At which biaxial strain in the (0001) plane does SiGe2Sn (R3m) have a density of 4.676 g/cm³, to within 0.010 g/cm³? We address this with GFN1-xTB calculations in tblite. The set of possible settings was limited to -0.8, 0, +0.8 and +1.6 %.

The first run, at +1.6 %, gives 4.651 g/cm³. The value obtained so far is too low. Since stretching a crystal usually lowers its density, the search moves to +0.8 %. This run gives 4.700 g/cm³. Between +0.8 % and +1.6 % there is no further setting to try. The target of 4.676 g/cm³ falls between their results, yet neither is close enough. Of the two, +0.8 % comes closest with 4.700 g/cm³. A straight line through both results crosses the target at roughly +1.19 %.